## Matching a target in-plane stress in Li2MnCoP2 (P-4m2) by varying the biaxial strain in the (001) plane

The biaxial strain in the (001) plane is sought at which the in-plane stress of Li2MnCoP2 (P-4m2) reaches -1.98 GPa, within 0.20 GPa. This is answered by calculations with PBE in the unnamed code. Available settings: -1, -0.5, +0.5 and +1 %. No other settings can be run.

The starting point is -0.5 %. There, -0.93 GPa is found. -1 % is chosen next. The reason is that the current value is too high and more stretching needs more tensile stress. The run at -1 % gives -1.93 GPa. With this, the tolerance is met after two runs. No further runs are made.